Find which of 10 scandium-doped crystals that contain tellurium has a change in volume per atom within 0.1 % of -0.5 %. Each candidate is calculated in turn, using r2SCAN+rVV10 in the unnamed code.

The candidates and their distances to the site's neighbours, as found in earlier calculations, are given in the table.

| candidate | crystal structure | defect | mean distance to neighbours (Å) |
|---|---|---|---|
| Bi4Sb2Te9 | C2/m | Sc-doped, cell of 30 atoms | 2.970 |
| Zr2TiWTe8 | P-1 | Sc-doped, cell of 36 atoms | 2.863 |
| In2Te3 | R-3m | Sc-doped, cell of 35 atoms | 2.949 |
| ZnTe | zinc blende | Sc-doped, cell of 32 atoms | 2.808 |
| Sb2Te3 | R-3m | Sc-doped, cell of 35 atoms | 2.956 |
| MoTe2 | P6_3/mmc | Sc-doped, cell of 24 atoms | 2.836 |
| Mg2InAgTe4 | I-42m | Sc-doped, cell of 40 atoms | 2.782 |
| Ge2Sb2Te5 | P-3m1 | Sc-doped, cell of 36 atoms | 2.948 |
| WTe2 | P6_3/mmc | Sc-doped, cell of 24 atoms | 2.834 |
| Ge2BiSbTe5 | R3m | Sc-doped, cell of 36 atoms | 2.964 |

Earlier results for scandium-doped crystals that contain tellurium show that those with a larger distance to the site's neighbours mostly have a smaller change in volume per atom. This guides the choice.

First, Sc-doped MoTe2: 2.5 %. The value is too high. Moving to a larger distance to the site's neighbours, Sc-doped Bi4Sb2Te9 (2.970 Å) gives -0.5 %. The result agrees with the target of -0.5 % within the tolerance, so this is the crystal sought.